Determination of the biaxial strain in the (111) plane that sets the density of ThB12 (Fm-3m)

Target: a density of 5.67 g/cm³ for ThB12 (Fm-3m), within 0.02 g/cm³. Variable: biaxial strain in the (111) plane. Method: PBEsol in VASP. For this search, runs are limited to -1.2, 0, +1.2 and +2.4 %.

Run 1 is made at +1.2 %. Result: 5.44 g/cm³. So far the result is too low. It is known that stretching a crystal usually lowers its density. The next setting is therefore 0 %, and it yields 5.55 g/cm³.

A straight line through the last two runs reaches the target at about −1.3 %. The nearest available setting is −1.2 %, which gives 5.67 g/cm³. The result matches 5.67 g/cm³ within the tolerance. The search ends here.